To find which of 10 crystals of 5 elements reaches a minimum direct gap of 1.90 eV within 0.20 eV, we ran mBJ calculations in VASP, one candidate at a time. The structures used here had been relaxed beforehand with PBEsol. Each candidate's mean atomic mass was available before the search:

| candidate | mean atomic mass (u) |
|---|---|
| BaSrZrSnO6 (P4/mmm) | 53 |
| Si3GeAs4SeO (P1) | 55 |
| Hg2Pb2Te2SeS (Pmm2) | 148 |
| Sc2AlGa3PN5 (P3) | 36 |
| BaSrZrSnO6 (F-43m) | 53 |
| SrMgZrHfO6 (Pmm2) | 48 |
| ZrHfSiGeO8 (I-4m2) | 42 |
| HfSi2Ge4SnO16 (C2/m) | 37 |
| Zn6Cd2TeSeS6 (Pm) | 64 |
| ZnHgSiSe2S2 (P-4) | 74 |

Earlier results for crystals of 5 elements showed that those with a higher mean atomic mass mostly have a smaller minimum direct gap. This guided the choice of candidates. First calculated was Sc2AlGa3PN5, with a minimum direct gap of 3.28 eV. The value was above the target. We moved to a higher mean atomic mass and took Zn6Cd2TeSeS6 (64 u), which gave 1.95 eV. The result was within the tolerance, and the search ended with this crystal.